**Finding the strain along [110] under uniaxial stress that gives NaMnSb (P4/nmm) a target uniaxial stress**

We search for the strain along [110] under uniaxial stress that sets the uniaxial stress of NaMnSb (P4/nmm) to −0.348 GPa within 0.070 GPa. Each run uses CHGNet 0.3.0 in the chgnet package. Calculations are available only at -2, -1, +1 and +2 %.

We begin with +1 %, which gives 0.297 GPa. The result to date is too high. The next step follows from the fact that more stretching needs more tensile stress. Setting −2 % gives −0.684 GPa. The last two runs define a straight line. This line meets the target at about −1.0 %. We use −1 %, the nearest available setting, and obtain −0.368 GPa. The target, −0.348 GPa, is thus met within the tolerance. In total the search took three runs.